Finding a crystal with a given density among crystals of space group Pmm2

We are looking for a crystal among 13 crystals of space group Pmm2 whose density is 12.995 g/cm³ to within 0.300 g/cm³. The density is calculated for one candidate after another, using r2SCAN in the unnamed code. To guide the search, we can use the mean atomic mass of each candidate, which is already known and given in the table.

| candidate | mean atomic mass (u) |
|---|---|
| In2SbAs | 106.58 |
| Au3Pd | 174.33 |
| MgTi2PbO6 | 42.32 |
| GaIn5SbP5 | 76.70 |
| SrTi2PbO6 | 48.65 |
| Zn3CdTe4 | 102.37 |
| Ta2O5 | 63.13 |
| BaTi2PbO6 | 53.63 |
| In3Cu2Ag2Sn | 100.75 |
| Mo2SiC | 58.00 |
| HfTi2Pb3O9 | 69.32 |
| ZnCuAgPt | 107.97 |
| CaTi2PbO6 | 43.90 |

A useful guide here comes from earlier results for crystals of space group Pmm2. In these, a higher mean atomic mass is mostly found together with a higher density, and we chose candidates accordingly.

1. The first candidate is SrTi2PbO6, and its density comes out as 6.532 g/cm³.
2. That is too low. The next candidate should have a higher mean atomic mass, so we choose ZnCuAgPt, with 107.97 u, and obtain 12.408 g/cm³.
3. Since we are below the target, we look for a higher mean atomic mass. For Au3Pd it is 174.33 u, and the result is 17.159 g/cm³.

After three runs, the search ends without a match. The results so far and the rule that guided the search indicate that the crystal we want should have a mean atomic mass between 107.97 u and 174.33 u. None of the candidates left untried falls in that range, however. The closest result came from ZnCuAgPt, at 12.408 g/cm³.